### Searching among crystals that contain carbon for a wanted minimum direct gap

Among 13 crystals that contain carbon, I searched for the one whose minimum direct gap is 4.255 eV, with a tolerance of 0.200 eV. I calculated the minimum direct gap for each candidate in turn using HSE06@PBE in GPAW. All structures were taken from an earlier relaxation with r2SCAN.

The table below lists the mean atomic mass of each candidate, which was already known.

| candidate | structure | mean atomic mass (u) |
|---|---|---|
| Si5Ge2PbC4 | R3 | 45.1 |
| AgCNO | R3m | 37.5 |
| SrCaC2O6 | Pmc2_1 | 24.8 |
| Si2GeC3 | P6_3mc | 27.5 |
| KSeCN | Pbcm | 36.0 |
| NaCSN | R3m | 20.3 |
| SrTe2C2N2 | C2/c | 56.4 |
| Si7SnC8 | Cm | 25.7 |
| Si8Ge7C | C2 | 46.6 |
| Si7GeC8 | P3m1 | 22.8 |
| Ag2CO3 | P2_1/m | 46.0 |
| Rb2PtC2 | P-3m1 | 78.0 |
| KCdHCO3 | P-6m2 | 30.4 |

My choice was guided by a trend in earlier results for crystals that contain carbon: those with a higher mean atomic mass mostly have a smaller minimum direct gap.

The first candidate I calculated was Si5Ge2PbC4, and its minimum direct gap came out as 0.915 eV. Since the result was below the target, I moved to a lower mean atomic mass and tried Si7GeC8 (22.8 u), which gave 4.316 eV. So this is the crystal I was searching for, and I stopped at this point.